### The volume per atom of SiGe3O8 (Immm) as a function of biaxial strain in the (001) plane

To pin down the biaxial strain in the (001) plane at which SiGe3O8 (Immm) had a volume per atom of 8.71 Å³, within 0.02 Å³, a series of LDA runs was made in GPAW. Only a fixed set of settings was available for the simulations: -3, -2, -1 and 0 %.

The initial run was made at -3 % and gave 8.41 Å³. The value so far was too low. Since stretching a crystal usually gives it more volume, the next run used -2 %, which gave 8.56 Å³. Drawing a straight line through the two latest results suggested about -1.0 %. The nearest setting, -1 %, gave 8.70 Å³. This matched 8.71 Å³ closely enough, and the search was complete.